The question is which of 11 crystals of three elements reaches a band gap of 1.3 eV, to within 0.1 eV. Each candidate is calculated in turn using WC in FLEUR MaX-R8.1. Before these calculations, the structures were relaxed with a different method, HSE06. The following table gives the known mean atomic mass of each candidate.

```
candidate  structure  mean atomic mass (u)
GaCuTe2        I-42d                 97.12
BeGeP2         I-42d                 35.90
SnSiO4          P6_3                 35.13
MgGeP2         I-42d                 39.72
ZrSnO4         P-4m2                 45.66
GaBN2            R3m                 27.14
BaZrN2        P4/nmm                 64.14
CuBSe2         I-42d                 58.07
Mg3HgTe4       P-43m                 97.99
AgNbO3          P4mm                 49.75
HgPbTe2        P-4m2                165.75
```

Among crystals of three elements, a higher mean atomic mass has mostly come with a smaller band gap in earlier results. The search used this to decide which candidate to try.

For the first candidate, SnSiO4, the result is 3.2 eV. Because this is too high, we move to a higher mean atomic mass and calculate Mg3HgTe4, whose mean atomic mass is 97.99 u. This gives 1.1 eV. The last two results give a linear estimate of about 92.00 u for the mean atomic mass. Among the candidates left, GaCuTe2 is closest with 97.12 u, and its result is 0.2 eV. The result for GaCuTe2 moved away from the target, against the rule of thumb, so the mean atomic mass is not all that counts. The search continues. Since the value is too low, the next candidate is AgNbO3, with a lower mean atomic mass of 49.75 u. Its result is 1.5 eV. A linear estimate from the last two results points to a mean atomic mass of about 57.04 u. The closest remaining candidate is CuBSe2, with 58.07 u, which gives 1.4 eV. This is within the tolerance, and the search ended after five runs with this crystal.